### Finding the biaxial strain in the (0001) plane that gives ScTaC2 (R-3m) a desired volume per atom

We next determine the biaxial strain in the (0001) plane that gives ScTaC2 (R-3m) a volume per atom of 11.93 Å³, within 0.02 Å³, through a series of PBE calculations in CP2K. Runs are available at -0.8, 0, +0.8 and +1.6 % and at no other settings.

Our first calculation was done at 0 %. It yields 11.65 Å³. The value so far is too low. Since stretching a crystal usually gives it more volume, the next run moved to +1.6 %, which gave 11.93 Å³. This is close enough to 11.93 Å³ to satisfy the tolerance, and the search stops at this point.